At which biaxial strain in the (001) plane does the strain normal to the plane of BaSn2PbO6 (I-42m) come to 1.4 %, within 0.2 %? This is determined with PBE in CP2K. Calculations are available for -3, -1.5, +1.5 and +3 % only.

At +1.5 %, the first run yields −1.1 %. The result is too low, and a crystal that is stretched in a plane usually gets thinner across it. The next setting is therefore −1.5 %, for which 1.3 % is obtained. The target of 1.4 % is met within the tolerance, and the search is stopped.